Here the aim is to find, among 10 crystals that contain tin, one with a band gap of 0.44 eV, within 0.07 eV. The calculations use rSCAN in GPAW 26.7.0 and cover one candidate at a time. The crystal structures had been relaxed with PBE before these calculations.

The candidates and their known values of mean atomic mass are shown below.

```
candidate          structure  mean atomic mass (u)
Ti2SnPbO6             P4/mmm                  51.8
Ge7Sn                   P3m1                  78.4
Ti2SnPbSe6            P4/mmm                  89.5
GeSnO4                  Pmmm                  42.6
Cs2SnICl5               I4mm                  76.5
LiSn2SbO6                 R3                  46.2
SiSn3O8                 Immm                  42.7
Si2Sn                   C2/m                  58.3
Ge7Sn                     Cm                  78.4
RbSnBr3     cubic perovskite                  88.8
```

Among crystals that contain tin, the mean atomic mass and the band gap mostly move in opposite directions. So a higher mean atomic mass points to a smaller band gap. This guides the next choice.

The search begins with GeSnO4, which gives 0.96 eV. This lies above the target. A crystal with a higher mean atomic mass is tried next: Si2Sn, at 58.3 u. The result is 0.44 eV. That matches the target. No further crystal needs to be checked.